Which of 8 crystals with the rock-salt structure has a band gap of 5.2 eV, within 0.2 eV? The band gap is calculated for one candidate at a time, with HSE06 in the unnamed code. Structure relaxation was done earlier, with r2SCAN+rVV10. The table below gives the known mean atomic mass of every candidate.

```
candidate,mean atomic mass (u)
HgS,116.33
CdO,64.20
NiO,37.35
CaO,28.04
ZnS,48.72
PbS,119.63
SrO,51.81
GeS,52.34
```

For crystals with the rock-salt structure, earlier results link a higher mean atomic mass with a smaller band gap in most cases. The choice of the next candidate followed this rule.

1. The search begins with SrO, which gives 4.8 eV.
2. The result is below the target. So the next candidate has a lower mean atomic mass: ZnS, at 48.72 u. It gives 0.7 eV.
3. The result for ZnS goes against the rule of thumb. It lies further from the target. Factors other than the mean atomic mass matter as well. The search goes on. Since the result is too low, we look for a lower mean atomic mass. CaO has 28.04 u. Its result is 5.3 eV.

This is the crystal that was looked for. No further crystals were checked.